The question here is which of 10 films that contain mercury has an ionisation energy of 5.494 eV, within 0.060 eV. We calculate the ionisation energy one candidate at a time with PBEsol in GPAW 26.7.0.

We start from what earlier calculations tell us about the mean nearest-neighbour distance of each candidate:

| candidate | crystal structure | film | mean nearest-neighbour distance (Å) |
|---|---|---|---|
| K4HgP2(11-20) | R-3m | 8.4 Å | 2.8206 |
| Zn3HgS4(010) | Cm | 5.8 Å | 2.2962 |
| ZnHgTeSe(11-20) | P3m1 | 6.5 Å | 2.4966 |
| HgCdTe2(11-20) | P3m1 | 4.6 Å | 2.7258 |
| HgSnN2(11-20) | P3m1 | 7.1 Å | 2.0734 |
| MnHgTeSe(11-20) | P3m1 | 8.8 Å | 2.5457 |
| MgHg2SeS2(100) | I-4m2 | 6.3 Å | 2.4867 |
| HgS(10-10) | P3_221 | 11.9 Å | 2.3600 |
| ZnHg2Te2Se(100) | Imm2 | 6.6 Å | 2.6094 |
| TlHgSe(001) | – | 7 Å, Tl at the surface | 2.9117 |

Earlier results for films that contain mercury show that those with a larger mean nearest-neighbour distance mostly have a lower ionisation energy, and we use this to guide the choice.

The first candidate is ZnHg2Te2Se(100), which gives 5.044 eV. As the result falls short of the target, MgHg2SeS2(100), with a smaller mean nearest-neighbour distance of 2.4867 Å, is calculated next and gives 5.446 eV. This is the one, so we stop the search here.